The task is to find, among 10 crystals that contain niobium, one whose formation energy is -0.39 eV/atom to within 0.08 eV/atom. Each candidate is calculated in turn with MACE-MPA-0 in MACE.

Earlier calculations provide the mean nearest-neighbour distance for all candidates, listed here.

<table>
<tr><th>candidate</th><th>structure</th><th>mean nearest-neighbour distance (Å)</th></tr>
<tr><td>NbPdSi</td><td>P-62m</td><td>2.51</td></tr>
<tr><td>TaNb3P3C</td><td>R3m</td><td>2.40</td></tr>
<tr><td>LuNbPb2O6</td><td>Fm-3m</td><td>2.22</td></tr>
<tr><td>Na2NbBiO6</td><td>R3</td><td>2.10</td></tr>
<tr><td>TaNbN2</td><td>P4/mmm</td><td>2.22</td></tr>
<tr><td>NbSi2BiO8</td><td>I-4m2</td><td>1.76</td></tr>
<tr><td>NbGe2</td><td>P6_222</td><td>2.71</td></tr>
<tr><td>Li4TaNb3O12</td><td>R3</td><td>1.94</td></tr>
<tr><td>HfTiNb2Si4</td><td>R3m</td><td>2.56</td></tr>
<tr><td>Ta3Nb3CN2</td><td>P3m1</td><td>2.17</td></tr>
</table>

Among crystals that contain niobium, a larger mean nearest-neighbour distance has mostly gone with a higher formation energy in earlier results. This tells us where to look first.

For NbSi2BiO8, our first candidate, the calculation gives -2.44 eV/atom.

To bring the result up, we pick a crystal with a larger mean nearest-neighbour distance, namely TaNb3P3C at 2.40 Å. The calculation gives -0.59 eV/atom.

Drawing a straight line through the two latest results, we expect the target at a mean nearest-neighbour distance of about 2.47 Å. We take NbPdSi, at 2.51 Å, and obtain -0.65 eV/atom.

The result for NbPdSi moved away from the target, against the rule of thumb. So mean nearest-neighbour distance is not all that counts, and we carry on with the search. We fell short, so next comes HfTiNb2Si4, whose mean nearest-neighbour distance of 2.56 Å is larger. Its result is -0.38 eV/atom.

This crystal meets the target of -0.39 eV/atom within the tolerance, so it is the one we were looking for. The search took four runs.